# Aluminium vacancies with a desired defect formation energy

Which of 13 aluminium vacancies has a defect formation energy of 5.034 eV, within 0.400 eV? We calculate the defect formation energy one candidate at a time with PBE in the unnamed code.

Each candidate's outward shift of the neighbours, taken from earlier calculations, is listed in the table.

| candidate | crystal structure | defect | mean outward shift of neighbours (Å) |
|---|---|---|---|
| AlInAs2 | Ima2 | Al vacancy (site 2 of 2), cell of 31 atoms | -0.182 |
| AlGaIn2Sb4 | Cm | Al vacancy, cell of 31 atoms | -0.313 |
| GaAlP2 | Pmn2_1 | Al vacancy, cell of 31 atoms | -0.057 |
| Al2GaP3 | Cm | Al vacancy (site 4 of 4), cell of 23 atoms | 0.296 |
| Zn3Al5Au4 | P-42m | Al vacancy (site 1 of 4), cell of 23 atoms | 0.051 |
| AlCu3Ag3Sn | Pm | Al vacancy, cell of 31 atoms | 0.014 |
| AlN | wurtzite | Al vacancy, cell of 35 atoms | 0.201 |
| Hf4AlN3 | P6_3/mmc | Al vacancy, cell of 47 atoms | -0.012 |
| AlInP2 | R3m | Al vacancy (site 2 of 4), cell of 47 atoms | 0.061 |
| Al3InO6 | R3 | Al vacancy (site 1 of 3), cell of 39 atoms | 0.222 |
| Sc2AlGaO6 | R3 | Al vacancy, cell of 39 atoms | 0.253 |
| Sc2Al2InN5 | Cm | Al vacancy (6-fold site), cell of 29 atoms | 0.222 |
| Al6CoIr5 | Cmmm | Al vacancy (next to 6 Al, 1 Co and 7 Ir), cell of 35 atoms | -0.020 |

Among aluminium vacancies, a larger outward shift of the neighbours has mostly gone with a higher defect formation energy in earlier results, and this guides the search. The Al vacancy in Sc2Al2InN5 is tried first, with a defect formation energy of 6.912 eV. Since the value lies above the target, we turn to the Al vacancy in AlInP2, whose outward shift of the neighbours is smaller at 0.061 Å. It gives 4.868 eV. The search stops here: this is the crystal sought.